### Locating the biaxial strain in the (010) plane that gives Zr2Hf2TiN5 (Immm) a chosen density

This brief seeks the biaxial strain in the (010) plane that brings the density of Zr2Hf2TiN5 (Immm) to 10.239 g/cm³ within 0.020 g/cm³, using PBEsol in Quantum ESPRESSO. The choice of setting is confined to -3, -2, -1 and 0 %.

A first run at 0 % yields 9.757 g/cm³. Because stretching a crystal usually lowers its density, a value that is too low points towards −1 %. That setting yields 9.913 g/cm³. By a linear estimate the target lies at about −3.1 %. The nearest setting is −3 %, and it returns 10.240 g/cm³. This is within the tolerance, so the search ends.